Which biaxial strain in the (0001) plane brings the volume per atom of GaInTeSe (P-3m1) to 29.93 Å³, within 0.06 Å³? Calculations with r2SCAN+rVV10 in VASP can answer this. Runs are possible at -1, 0, +1 and +2 % and at no other settings.

At -1 %, the calculation gives 29.49 Å³. At this point the result is too low. It is known that stretching a crystal usually gives it more volume, so the search moves to +1 %. This gives 30.34 Å³.

A straight line through the last two runs reaches the target at about 0.0 %. The nearest available setting is 0 %, which gave 29.92 Å³. The result is within the tolerance, which ends the search after three runs.